Runs with PBE in SIESTA are used to determine the biaxial strain in the (0001) plane at which Mn5Si3 (P6_3/mcm) has a density of 6.72 g/cm³, within 0.03 g/cm³. The settings open to calculation are limited to -3, -1.5, 0, +1.5 and +3 %.

The search begins at 0 %, which gives 6.60 g/cm³.
At this stage the result is too low. It is known that stretching a crystal usually lowers its density, so the search moved to -1.5 %, which gave 6.74 g/cm³.
As this is within the tolerance around the target, the search ends.